At which biaxial strain in the (0001) plane does the static permittivity of MgCO3 (R-3c) come to 7.32, within 0.05? I settle this with PBE calculations in VASP. The set of settings I can compute is fixed to 0, +1, +2 and +3 %, and no other setting can be checked.

I start at 0 %. The result is 7.04.

Because the starting setting was already at the edge of the range and its result was too low, the search can only move in one direction. I take +1 % and obtain 7.29.

This is within the tolerance, so I stop here.